The question here is which strain along the line at right angles to a shortest lattice vector under uniaxial stress brings the band gap of GeBi2Te2S2 (single layer) to 0.759 eV, within 0.007 eV. I ran WC in SIESTA 5.4.2 to find it. The geometries come from an earlier relaxation with PBEsol. The available runs cover 0, +0.8, +1.6 and +3.2 % and nothing in between.

My first calculation is at 0 %. It gives 0.792 eV. My first run used a setting at one end of the available range, and the value came out too high. That left only the settings on one side. I ran +0.8 % next, and it gave 0.758 eV. This lies close enough to the target of 0.759 eV, and I stopped after two runs. Between the runs, the interpolated setting for exactly 0.759 eV is about +0.776 %.